## Elastic constant C44 as a selection criterion for crystals that contain cobalt

This section describes a search among 12 crystals that contain cobalt for one whose elastic constant C44 equals 101.14 GPa, within 2.00 GPa. Each candidate is calculated individually with EAM in LAMMPS 22 Jul 2025.

The table below lists the previously calculated volume per atom for each of the candidates.

| candidate | volume per atom (Å³) |
|---|---|
| Co4AgPd3 (R-3m) | 13.460 |
| TiCoPtMo (F-43m) | 15.011 |
| FeCoNi2 (F-43m) | 11.307 |
| FeCo2Pt (P4/mmm) | 11.871 |
| FeCo2Pt4 (R-3m) | 13.178 |
| Co2Ni2Pt (R3m) | 11.785 |
| FeCo2Ni4Pd (P-4m2) | 11.612 |
| Co3Ni3Cu2 (P-4m2) | 11.204 |
| CoPt (NiAs type) | 12.877 |
| CoCuAg2 (P4/mmm) | 14.580 |
| Fe2CoNi2Pt3 (R3m) | 12.544 |
| Fe4Co3Pt (Im-3m) | 11.413 |

For crystals that contain cobalt, previous results indicate that the elastic constant C44 is mostly lower where the volume per atom is larger. The next candidate is chosen on this basis.

For Co4AgPd3, the first crystal considered, the calculation gives 53.98 GPa.

Being below the target, this result points to a crystal with a smaller volume per atom. Co3Ni3Cu2, whose volume per atom is 11.204 Å³, gives 108.63 GPa.

A straight line through the last two results places the target at a volume per atom of about 11.513 Å³. Of the remaining candidates, FeCo2Ni4Pd comes closest, at 11.612 Å³, and gives 100.20 GPa.

With this result the search is complete after three runs. The crystal matches 101.14 GPa within the tolerance.